We look for the pressure that brings the lattice parameter c of AlGaCO (R3m) to 15.666 Å, to within 0.060 Å, calculating with PBE in CP2K. The settings available for the runs were 0, 5, 10 and 20 GPa, and no others.

The search begins at 0 GPa, with a result of 16.138 Å.
The value so far is too high. Since pressure usually shortens the lattice parameters, the next setting should lie on the side that corrects this, so we try 10 GPa, which gives 15.343 Å.
A linear estimate from the last two runs puts the target near 5.9 GPa, so we run at 5 GPa, the closest setting available, and get 15.650 Å.
The result is within the tolerance, so the search is complete after three runs in total.